At what strain along [001] under uniaxial stress does the volume per atom of ZnCd3Te2Se2 (Amm2) come to 30.029 Å³, within 0.010 Å³? This is settled by calculations with GPAW using r2SCAN. Because runs can be performed only at -3.6, -2.4, -1.2 and 0 %, the discussion that follows is confined to these settings.

The opening run is made at 0 % and returns 30.098 Å³. The result so far was too high, and since stretching a crystal usually gives it more volume, the next run used −2.4 %, which gave 29.950 Å³.

Drawing a straight line through the last two points suggests roughly −1.1 %, so the run is made at the nearest setting, −1.2 %, which yields 30.025 Å³. As this result falls within the tolerance around the target of 30.029 Å³, the search stopped at this point.

All of the runs mentioned in this section appear in the table below, listed in the order they were performed.

| strain (%) | volume per atom (Å³) |
|---|---|
| 0 | 30.098 |
| −2.4 | 29.950 |
| −1.2 | 30.025 |